Search among crystals that contain tin by minimum direct gap

Sought is the one among 9 crystals that contain tin whose minimum direct gap equals 2.05 eV within 0.09 eV. Each candidate is calculated in turn with HSE06@PBE using GPAW 26.7.0. With PBEsol, the crystal structures had been relaxed prior to the calculations reported here.

Already available for all candidates is the mean atomic mass, listed here.

```
candidate        mean atomic mass (u)
Na2SnO3 (Cmcm)                     35
Si3SnO8 (C2/m)                     28
Ge4SnTe5 (Cm)                     105
ZnSnSe2 (Pm)                       86
SnO2 (Imma)                        50
ZnAg2SnS4 (I-4)                    66
SnS2 (Fd-3m)                       61
CdSnSeS (R3m)                      86
SiGe4SnN8 (R3m)                    39
```

Among crystals that contain tin, a higher mean atomic mass has mostly gone with a smaller minimum direct gap in earlier results, and the search uses this as a guide.

The first candidate is Ge4SnTe5, with a minimum direct gap of 0.44 eV.

Too low. Moving to a lower mean atomic mass, the next choice is ZnSnSe2 (86 u), which yields 1.57 eV.

For SnS2, chosen for its lower mean atomic mass of 61 u after a result that was too low, the calculation gives 2.09 eV.

SnS2 meets the target with 2.09 eV, after three runs.